# Search over shear strain between [001] and [100] for a set mean nearest-neighbour distance in Fe2Co3Pt3 (P-4m2)

For Fe2Co3Pt3 (P-4m2), the question is which shear strain between [001] and [100] gives a mean nearest-neighbour distance of 2.57 Å, to within 0.01 Å. It is answered with PBEsol calculations in the unnamed plane-wave code. Calculations are restricted to 0, +1.5, +3 and +4.5 %, with no values in between.

The first run, at +1.5 %, gives 2.55 Å. This is too low, and one run does not show which way to move, so a second run is made at +4.5 %. It gives 2.52 Å. Drawing a straight line through the last two results gives about -0.5 %, so the next run is at 0 %, the nearest setting. It gives 2.57 Å. That is close enough to 2.57 Å, and the search finishes here.